Using VASP at the r2SCAN level, we looked for a crystal among 15 films with (100) faces whose surface energy is 1.39 J/m², within 0.07 J/m², one calculation at a time. For each candidate, the mean nearest-neighbour distance from earlier calculations is as follows:

| candidate | crystal structure | film | mean nearest-neighbour distance (Å) |
|---|---|---|---|
| MgZn3CdSe5(100) | Imm2 | 4.1 Å | 2.4101 |
| B3P2N(100) | Imm2 | 4.5 Å | 1.6570 |
| AlGa2Sb3(100) | Imm2 | 8.7 Å | 2.6488 |
| TiRuO4(100) | P-42_1m | 4.6 Å | 1.8344 |
| MgZnCdO3(100) | P2_1/m | 16.4 Å | 2.1030 |
| NaAlSi(100) | P4/nmm | 10.3 Å | 2.7053 |
| PdSn(100) | Pnma | 9.1 Å | 2.6779 |
| AlIn2As3(100) | I-4m2 | 6.3 Å | 2.5486 |
| CdHg4Te5(100) | I-4m2 | 9.2 Å | 2.7807 |
| RuC2(100) | Pmmn | 3.8 Å | 1.5968 |
| SiO2(100) | rutile | 10.5 Å | 1.7348 |
| MnSeO3(100) | Pnma | 12.0 Å | 1.8091 |
| Al5Ag(100) | C2/m | 21.0 Å | 2.8132 |
| SnPb2Se3(100) | I4/mmm | 4.3 Å | 2.8219 |
| Ti5VN6(100) | C2/m | 12.6 Å | 2.0528 |

For films with (100) faces, earlier results show that a larger mean nearest-neighbour distance mostly goes with a lower surface energy. The choice of candidate follows this.

The first candidate is CdHg4Te5(100), with a surface energy of 0.17 J/m². The result is below the target, so we moved to Ti5VN6(100), whose mean nearest-neighbour distance is smaller at 2.0528 Å. It gives 1.29 J/m². Below the target, hence a smaller mean nearest-neighbour distance: TiRuO4(100), with 1.8344 Å, gives 1.46 J/m². This crystal matches the target of 1.39 J/m², and the search stops.